Calculations at the PBEsol level with Quantum ESPRESSO 7.5 were used to find the biaxial strain in the (001) plane for which the volume per atom of RbMg2AsSe (I-4m2) equals 31.286 Å³ to within 0.040 Å³. Runs can be performed only at the settings -1.5, -1, -0.5 and 0 %, and no intermediate values are accessible.

The search was started at 0 %, where 31.773 Å³ was found. The value obtained so far was too high. Since stretching a crystal usually gives it more volume, the search moved to −0.5 %, which gave 31.533 Å³. The target is reached at about −1.01 % according to a straight line through the last two results. At −1 %, the closest available setting, 31.293 Å³ was found. This result agrees with the target within the tolerance, so that no further runs were required.